A density of 3.0 g/cm³, within 0.2 g/cm³, is the target. The 9 candidates are crystals of space group P4_2/nmc that contain oxygen, and each is calculated individually with PBEsol in CP2K. The mean atomic mass of each candidate is already known and listed below.

| candidate | mean atomic mass (u) |
|---|---|
| ZrO2 | 41.1 |
| RbClO4 | 30.8 |
| CsClO4 | 38.7 |
| TiO2 | 26.6 |
| KClO4 | 23.1 |
| NaClO4 | 20.4 |
| LiClO4 | 17.7 |
| SnO2 | 50.2 |
| HfO2 | 70.2 |

Earlier results for crystals of space group P4_2/nmc that contain oxygen show that those with a higher mean atomic mass mostly have a higher density. This guides the choice of candidates.

Beginning with LiClO4, the calculated density is 2.1 g/cm³. A result that is too low calls for a higher mean atomic mass. The candidate KClO4 has 23.1 u. It yields 2.4 g/cm³. A straight line through the last two results puts the target at a mean atomic mass of about 33.9 u. Of the crystals left, RbClO4 comes nearest (30.8 u) and gives 2.9 g/cm³. The target was 3.0 g/cm³, and this result lies within the tolerance. This crystal is therefore the one that was sought.